The task is to find, among 9 crystals that contain zinc, a crystal whose band gap is 1.206 eV. A deviation of 0.090 eV is allowed. The calculations use PW91 in Quantum ESPRESSO, one crystal after another. The crystal structures were relaxed beforehand with PBEsol. The mean atomic mass is known in advance for each crystal. Here are the values.

```
candidate       structure  mean atomic mass (u)
MgZnCd2Te4            I-4                   103
Zn2HgSn             F-43m                   113
MgZnCd2Te2S2           P1                    79
ZnSe          zinc blende                    72
ZnPdRuPb             P4mm                   120
Zn3HgS4              P3m1                    66
MgZn2S3              P3m1                    42
ZnCuSe2               R3m                    72
MgZn3S4              P3m1                    44
```

Among crystals that contain zinc, a higher mean atomic mass mostly goes with a smaller band gap. This is known from earlier results, and it guides our choice.

We start with ZnSe. The result is 1.332 eV.

This is too high. So we pick a crystal with a higher mean atomic mass: MgZnCd2Te2S2, with 79 u. It gives 1.279 eV.

This matches the target of 1.206 eV, so this crystal is the answer.